The aim is to find the biaxial strain in the (0001) plane at which Si3GeSn4 (R3m) has a volume per atom of 27.968 Å³, within 0.030 Å³. Method: PET-OMat-S in UPET 0.3.1. The available settings are -1, -0.5, 0, +0.5 and +1 %, and no others can be run.

The search starts at 0 %, with a result of 28.282 Å³. So far the result is too high. Because stretching a crystal usually gives it more volume, the search moves to -0.5 %, which gives 28.116 Å³. By a straight line through the last two points, the target lies at about -0.95 %. -1 % is the nearest setting and gives 27.958 Å³. This meets the target of 27.968 Å³ within the tolerance, and the search ends after three runs.

The table gives every run from this text in the order it was made.

```
strain (%)  volume per atom (Å³)
0                         28.282
-0.5                      28.116
-1                        27.958
```